PBEsol calculations in VASP 6.6.1, one candidate at a time, seek a formation energy of -0.7214 eV/atom (within 0.0300 eV/atom) among 11 crystals of space group R3 that contain selenium. The mean atomic mass of each candidate is already known:

```
candidate    mean atomic mass (u)
Zn3SeS2                        57
Co4Se5S3                       61
K6NbPSe8                       62
PdPt3Te5Se3                   131
Li2TaOsSe6                     86
RhIr3Sb4Se4                   124
NaLiTaNbSe6                    78
Cd3SeS2                        80
Ti2GaCuSe6                     70
Hg3SeS2                       124
Mg3Zn3Se2S4                    46
```

The choice is guided by earlier results for crystals of space group R3 that contain selenium: where the mean atomic mass is higher, the formation energy is mostly higher as well. For Mg3Zn3Se2S4, the first candidate, the formation energy is -1.0529 eV/atom. Too low. Next is Li2TaOsSe6, whose mean atomic mass is higher at 86 u, giving -0.4923 eV/atom. A linear estimate from the last two results places the target near a mean atomic mass of 70 u. The closest remaining candidate is Ti2GaCuSe6, at 70 u, giving -0.7254 eV/atom. With the result inside the tolerance of the target, this crystal is the one sought. The search took three runs.